For Ti3NbSi2Ge2 (Pmmm), the pressure was sought at which the lattice parameter c equals 7.4706 Å to within 0.0030 Å, using GPAW with PBEsol. The runs are restricted to the settings 0, 4, 8 and 16 GPa.

At 0 GPa, the first calculation yielded 7.5113 Å. It is known that pressure usually shortens the lattice parameters. Because the current value is too high, 4 GPa was chosen next, and it yielded 7.4863 Å. A straight line through the last two runs reaches the target at about 6.5 GPa. The nearest available setting, 8 GPa, gave 7.4719 Å. The required value of 7.4706 Å is reproduced within the tolerance. No further settings were tried.